Finding the pressure at which ScInO3 (R32) reaches a target mean nearest-neighbour distance

At which pressure does the mean nearest-neighbour distance of ScInO3 (R32) come to 2.064 Å, within 0.001 Å? This was determined from PBEsol calculations in GPAW 26.7.0. Only the settings 0, 2, 4, 6 and 8 GPa are accessible in the present set of runs.

Our initial setting of 0 GPa gives 2.093 Å. At this stage the result was too high. It is known that pressure usually brings the atoms closer together, so 4 GPa was chosen next, giving 2.078 Å.

From a straight line through the two most recent points, the target lies at roughly 7.7 GPa. At 8 GPa, the closest setting available, we obtain 2.064 Å. This lies within the tolerance, and the search for 2.064 Å ended after three runs.

Below, each run discussed in this section is listed in the sequence in which it was made.

```
pressure (GPa)  mean nearest-neighbour distance (Å)
0                                             2.093
4                                             2.078
8                                             2.064
```